The question is which of 14 crystals that contain lead has a formation energy of -1.741 eV/atom to within 0.100 eV/atom. The formation energy is obtained candidate by candidate from r2SCAN+rVV10 calculations in the unnamed plane-wave code.

Each candidate has already had its volume per atom calculated, and these earlier results are summarised below.

| candidate | structure | volume per atom (Å³) |
|---|---|---|
| Li2Nb2PbO7 | I4/mmm | 11.7 |
| Pb2SO | Pmc2_1 | 24.0 |
| TaSnPbC | R3m | 22.3 |
| HgPbSe2 | P3m1 | 33.5 |
| PbBiAsI2 | P-6m2 | 44.8 |
| CdPbSe2 | P-6m2 | 34.5 |
| SrPb3O4 | Pm | 18.1 |
| Sr2MgNb2PbO9 | P-3m1 | 12.8 |
| Si2Pb3C | I-4m2 | 25.7 |
| SnPbTeSe2 | R3m | 29.2 |
| Pb4Te2SeS | Pm | 31.9 |
| HgSnPb4S6 | P-3m1 | 24.8 |
| CaZr2PbO6 | P4/mmm | 14.0 |
| Cs2Pb2I3Cl3 | P-4m2 | 43.1 |

To decide which candidate to try, we rely on earlier results for crystals that contain lead, in which those with a larger volume per atom mostly also have a higher formation energy.

Beginning with TaSnPbC, we find a formation energy of 0.294 eV/atom. Since the result is above the target, we turn to a crystal with a smaller volume per atom, namely Sr2MgNb2PbO9 (12.8 Å³). It gives -2.962 eV/atom. Taking the last two results as points on a straight line places the target at a volume per atom near 16.4 Å³. With 18.1 Å³, SrPb3O4 is the nearest remaining candidate. It gives -1.695 eV/atom. We have therefore found the crystal in question and can stop here.